**A search over the pressure for a target density of Au2HgSn (P-6m2)**

Using VASP 6.6.1 at the LDA level, I search for the pressure that brings the density of Au2HgSn (P-6m2) to 13.777 g/cm³, with a tolerance of 0.010 g/cm³. Only the settings 0, 0.5, 1 and 2 GPa could be computed, so the answer has to be chosen from among them.

A first calculation at 2 GPa results in 13.908 g/cm³. At this point my result was too high. It is known that pressure raises the density, so the next setting I chose was 1 GPa, and it yielded 13.780 g/cm³. This is close enough to 13.777 g/cm³ to meet the tolerance, and I stopped there.